To find the isotropic strain that gives Se (P3_121) a minimum direct gap of 1.34 eV within 0.02 eV, I ran r2SCAN calculations in the unnamed code. The setup allows runs at -1.55, -1.02, -0.33, 0, +0.66, +2.86 and +4.95 % and at no other settings.

Starting at 0 % gives 1.55 eV.
That is too high, and one run does not show which way to go, so the second run is at -1.55 %. It gives 1.65 eV.
A straight line through the last two runs reaches the target at about +3.26 %. The nearest available setting is +2.86 %, which gives 1.33 eV.
That is within the tolerance of the target, so the search ends here.

Here are the runs, in the order in which they were made:

```
strain (%),minimum direct gap (eV)
0,1.55
-1.55,1.65
2.86,1.33
```